Among 10 crystals that contain nitrogen, the one with a Fermi velocity of 8.10 ×10⁵ m/s, within 0.20 ×10⁵ m/s, is sought. Candidates are calculated one after another with PBEsol, using ABINIT. Structural relaxation preceded these calculations and was performed with PBE. The table below lists each candidate together with its mean atomic mass, which is already known.

| candidate | structure | mean atomic mass (u) |
|---|---|---|
| NbMoCN | P3m1 | 53.7 |
| ZrPbSbN | P3m1 | 108.5 |
| NbCrCN | P3m1 | 42.7 |
| Zr2CN | P4/mmm | 52.1 |
| NbN | wurtzite | 53.5 |
| Nb2CN | Imm2 | 53.0 |
| HfPbSbN | P3m1 | 130.4 |
| MoN | NiAs type | 55.0 |
| VN | rock salt | 32.5 |
| NbN | NiAs type | 53.5 |

Among crystals that contain nitrogen, earlier calculations indicate that those with a higher mean atomic mass generally also have a higher Fermi velocity, and the selection was made on this basis.

Starting with VN, the calculated value is 4.43 ×10⁵ m/s.

Since the result is too low, ZrPbSbN is chosen next for its higher mean atomic mass of 108.5 u. Its calculated value is 7.81 ×10⁵ m/s.

The value falls short of the target. The next candidate therefore has a higher mean atomic mass: HfPbSbN, at 130.4 u, which gives 8.20 ×10⁵ m/s.

This crystal is therefore the one sought.